**Crystals that contain phosphorus with a target formation energy: a computational search**

Among 13 crystals that contain phosphorus, we seek one with a formation energy of -0.320 eV/atom within 0.030 eV/atom. The formation energy is calculated for one candidate at a time with WC in SIESTA.

The following table gives the known mean atomic mass for all candidates.

```
candidate     structure  mean atomic mass (u)
GaSb2P3           P-6m2                    68
NbPO5            P4/nmm                    29
K2Ta2P3Cl3         Amm2                    64
AlGa3As3P            Cm                    61
GaIn3SbP3          Pmm2                    79
LiBeP            P4/nmm                    16
AlGa4InAs5P          Cm                    69
AlIn3P4           P-43m                    62
Al2GaP2N           P3m1                    33
GaIn5Sb2As3P         Cm                    95
LiCu4Bi2P        P4/mmm                    89
In2B2AsP3          Pmm2                    52
In3Sb2P            P3m1                   103
```

Among crystals that contain phosphorus, previous calculations indicate that a higher mean atomic mass generally accompanies a higher formation energy, and the selection is made accordingly.

Calculation of the formation energy of AlGa3As3P, the first candidate, gives -0.382 eV/atom.

The value lies below the target. The next candidate, K2Ta2P3Cl3, has a higher mean atomic mass of 64 u and gives -0.707 eV/atom.

For K2Ta2P3Cl3, the value departed from the target against expectation, so the mean atomic mass alone does not determine the outcome. The search proceeds nonetheless. With the result too low, GaIn3SbP3 is selected for its higher mean atomic mass (79 u). Its calculated value is -0.151 eV/atom.

The linear estimate based on the preceding two results gives a mean atomic mass of roughly 74 u. We therefore calculate AlGa4InAs5P (69 u), the closest remaining candidate, and obtain -0.331 eV/atom.

With this result, the desired crystal has been found after four runs in total.